**Tuning the mean nearest-neighbour distance of MnCo2Pd (P4mm) by strain along [110] under uniaxial stress**

Using the unnamed code and PBE, a series of runs was performed on MnCo2Pd (P4mm) to locate the strain along [110] under uniaxial stress at which its mean nearest-neighbour distance equals 2.502 Å within 0.001 Å. Calculations are available only at 0, +1, +2 and +3 %.

A first calculation at +3 % gives a value of 2.489 Å.

The value from the first run, taken at an end of the range, was too low. Since the search cannot go further in that direction, it proceeds to +2 %, where the value is 2.495 Å.

The last two runs, joined by a straight line, point to approximately +0.8 %. At +1 %, the closest available setting, the value is 2.502 Å.

This agrees with the target of 2.502 Å within the tolerance, and the search ends after three runs.